Which biaxial strain in the (100) plane brings AgCNO (Cmcm) to the wanted minimum optical phonon frequency

At which biaxial strain in the (100) plane does AgCNO (Cmcm) reach a minimum optical phonon frequency of 25 cm⁻¹, within 1 cm⁻¹? I worked this out with rVV10 calculations in the unnamed plane-wave code. Runs are possible at -2, -1, 0, +1 and +2 % and at no setting in between.

First I tried -2 % and got 12 cm⁻¹. After the first result came back too low at an end of the range, the search could only go one way. 0 % was next in line and returned 25 cm⁻¹. This lands close enough to the target of 25 cm⁻¹, and the search ended after two runs.